**Search among crystals that contain arsenic for a target Young's modulus**

The Young's modulus of 12 crystals that contain arsenic is calculated one by one with GFN1-xTB in tblite 0.8.0 until one comes to 92 GPa within 2 GPa. For each candidate, the volume per atom is known from earlier calculations:

| candidate | structure | volume per atom (Å³) |
|---|---|---|
| Al6AsP5 | P31m | 21.44 |
| In3AsP2 | C222_1 | 27.03 |
| Al5GaAs3P3 | P31m | 21.67 |
| B4SbAs2P | P-42m | 13.60 |
| Al4As3P | Pmm2 | 21.54 |
| Al5InAs2P4 | Cm | 22.22 |
| AlGaInAs3 | Cm | 23.55 |
| AlGaAsP | Pm | 22.20 |
| AlGa5SbAs5 | P3m1 | 24.50 |
| Al4Ga4As3P5 | Cm | 22.10 |
| Al2AsP | Cc | 21.44 |
| Al2GaAs2P | I-4m2 | 22.18 |

In earlier results for crystals that contain arsenic, those whose volume per atom is larger mostly have a lower Young's modulus. The selection follows this rule, restricted to crystals that contain arsenic.

A first calculation for AlGaInAs3 yields 53 GPa. The next candidate, Al6AsP5, has a smaller volume per atom of 21.44 Å³ and gives 92 GPa. With this result the crystal meets the target of 92 GPa, after two runs in all.